Using AM05 in SIESTA, we calculate the mean nearest-neighbour distance of 10 crystals of space group P4/mmm one at a time until one reaches 2.63 Å, within 0.05 Å. The table lists the mean atomic mass of each candidate, which we already know.

```
candidate  mean atomic mass (u)
BaSrTi2O6                    42
Mg3ZnS4                      33
Rb2CdPbI6                   125
Ba2ZrTiO6                    51
NiW                         121
CsPbIBr2                    125
Sr2GaAgO4                    52
KLaNb2O6                     46
TlCd                        158
K2HI                         52
```

For crystals of space group P4/mmm, earlier results link a higher mean atomic mass to a larger mean nearest-neighbour distance in most cases. We let this steer the search. For KLaNb2O6, our first candidate, the mean nearest-neighbour distance is 2.17 Å. Too low. A higher mean atomic mass should help, so we try Sr2GaAgO4 (52 u) and get 2.13 Å. The result for Sr2GaAgO4 moves away from the target, against the rule of thumb, so the mean atomic mass does not decide everything. We need a higher value, so we choose NiW, with a higher mean atomic mass of 121 u. Its result is 2.63 Å. So this is the crystal we want. The search takes three runs in total.